### Matching a required band gap of Ga2TeSe (Ima2) through the biaxial strain in the (001) plane

This search looked for the biaxial strain in the (001) plane that gave Ga2TeSe (Ima2) a band gap of 0.439 eV, within 0.005 eV. The band gap was calculated with r2SCAN, using VASP. Because runs were possible at -1.5, 0, +1.5 and +3 % only, the search was restricted to this set of settings.

The first run, at 0 %, gave 0.429 eV.

The value was below the target. Since one run could not show the direction, a second run was made at +3 %, which gave 0.471 eV.

With the target between the results at 0 % and +3 %, the next setting was +1.5 %, between those two. The run gave 0.442 eV.

This result was close enough to the target of 0.439 eV, and the search was stopped after three runs.

From an interpolation between the runs, exactly 0.439 eV would be reached at about +1.15 %.